Here we search for the strain along [0001] under uniaxial stress that gives Al2GaInN4 (P3m1) a minimum direct gap of 0.871 eV, with a tolerance of 0.010 eV, by running PBE calculations in VASP. Runs are available at 0, +1, +2 and +3 % and at no other settings.

We start at 0 % and get 1.162 eV. The value from the first run, made at the end of the range, is too high. The remaining settings all lie on one side, so +2 % comes next. It yields 0.974 eV. Drawing a straight line through the last two results, we expect the target near +3.1 %. We run at +3 %, the closest setting we can use, and get 0.872 eV. That is within the tolerance, and no further runs are needed.